Finding the biaxial strain in the (0001) plane at which Si2GeSn (P-6m2) reaches a target density

We sought the biaxial strain in the (0001) plane at which the density of Si2GeSn (P-6m2) reaches 4.11 g/cm³, within 0.01 g/cm³, using GFN1-xTB calculations in tblite 0.8.0. Only the settings -1.2, 0, +1.2 and +2.4 % are accessible in the present set of runs.

A first calculation at -1.2 % results in 4.24 g/cm³. At this stage the result was too high. It is known that stretching a crystal usually lowers its density, so +1.2 % was chosen next, giving 4.11 g/cm³. This lies within the tolerance, and the search for 4.11 g/cm³ ended after two runs.